Among 11 crystals that contain magnesium, an elastic constant C11 of 69 GPa (tolerance 8 GPa) is sought. Each candidate is calculated in turn with SevenNet-0 using SevenNet. Candidates and their mean nearest-neighbour distance, from prior calculations:

| candidate | mean nearest-neighbour distance (Å) |
|---|---|
| MgZn5Cd2Te8 (P3m1) | 2.7186 |
| MgCuO2 (R-3m) | 2.1244 |
| MgAs2O6 (P-42_1m) | 1.8067 |
| Mg6TeSe5 (P3m1) | 2.6132 |
| MgGeN2 (R-3m) | 2.1114 |
| Mg2ZrGeO6 (R3) | 1.9856 |
| Mg2Ni3B (R-3m) | 2.3397 |
| MgZnCd2O4 (R3m) | 2.0522 |
| Mg2SeS (P-4m2) | 2.5105 |
| MgZnSe2 (P3m1) | 2.5147 |
| MgCuO2 (P3m1) | 1.9741 |

Among crystals that contain magnesium, a larger mean nearest-neighbour distance mostly goes with a lower elastic constant C11, according to earlier results. The search uses this.

The first candidate is MgCuO2 (P3m1), with a calculated elastic constant C11 of 164 GPa. To bring the value down, Mg2Ni3B is taken next, with a larger mean nearest-neighbour distance of 2.3397 Å. It gives 235 GPa. With Mg2Ni3B, the result went the wrong way, so the mean nearest-neighbour distance is not all that counts. The search goes on from here. Since the value is above the target, a candidate with a larger mean nearest-neighbour distance follows: Mg6TeSe5, at 2.6132 Å. Result: 68 GPa. It matches the target of 69 GPa. Search complete after three runs.